Of 8 crystals that contain gallium, one was sought with a maximum zone-centre phonon frequency without LO shift of 617 cm⁻¹, within 10 cm⁻¹. The maximum zone-centre phonon frequency without LO shift was calculated candidate by candidate, using PET-OMat-S in UPET 0.3.1. The mean atomic mass of each candidate was already known:

```
candidate            mean atomic mass (u)
GaAgHg2Te4 (I-42m)                  136.1
Al2GaIn2N5 (C2)                      42.3
Al3Ga3BiAs5 (P3m1)                   72.8
AlGaAuP3 (P3m1)                      64.4
Y3Ga8 (Immm)                         75.0
GaIn2AsN2 (P3m1)                     67.0
Ga2GeC (P6_3/mmc)                    56.0
Rb2GaTlCl6 (P4/mmm)                  65.8
```

Previous results for crystals that contain gallium had shown that the maximum zone-centre phonon frequency without LO shift was mostly lower where the mean atomic mass was higher. This was used to pick candidates.

Run 1 was on Y3Ga8. The maximum zone-centre phonon frequency without LO shift came to 269 cm⁻¹. Too low, so a crystal with a lower mean atomic mass was taken next: Al2GaIn2N5 (mean atomic mass 42.3 u). It gave 684 cm⁻¹. The last two results, joined by a straight line, placed the target near a mean atomic mass of 47.6 u. The nearest candidate left, Ga2GeC at 56.0 u, was run next and gave 387 cm⁻¹. Stopped the search after three runs. The results and the search rule placed the mean atomic mass of the wanted crystal between 42.3 u and 56.0 u. No remaining candidate had a mean atomic mass in that range. The closest was Al2GaIn2N5, with 684 cm⁻¹.